# Selecting from crystals that contain lanthanum by elastic constant C33

Among 9 crystals that contain lanthanum, one with an elastic constant C33 of 128.1 GPa, within 9.0 GPa, is sought. Candidates are calculated one at a time with MACE-MPA-0 in MACE. Each candidate's formation energy is known from earlier calculations and appears in the following table.

| candidate | formation energy (eV/atom) |
|---|---|
| LaLuScAlO6 (R3) | −3.436 |
| KLaTi2O6 (P4/mmm) | −3.201 |
| La2AgAu4Pb (R-3m) | −0.633 |
| KLaZr2O6 (P4/mmm) | −3.296 |
| LaLuBiAs (R3m) | −1.182 |
| La5AlO9 (R3) | −3.490 |
| La2BeSnO6 (R-3) | −2.778 |
| LaCu3S3 (R-3) | −0.889 |
| La2PN (P4/mmm) | −1.218 |

Among crystals that contain lanthanum, a higher formation energy mostly goes with a lower elastic constant C33, according to earlier results. The choice of candidate follows this.

The search starts with La2BeSnO6, which gives 282.4 GPa. Since the value is too high, LaCu3S3 follows, with its higher formation energy of −0.889 eV/atom. The result is 130.1 GPa. This crystal is the one that was looked for, so the search ends here.